Calculations with EAM in LAMMPS are used to find the pressure that brings the lattice parameter c of Co6WMo (P-6m2) to 4.12 Å, within 0.01 Å. Calculations are available only at the following settings: 0, 5, 10, 15 and 20 GPa.

The first run, at 0 GPa, gives 4.19 Å.
Because pressure usually shortens the lattice parameters and the value so far is too high, 10 GPa is the setting to try next. It gives 4.12 Å.
The target of 4.12 Å is thus met within the tolerance, and the search stops here.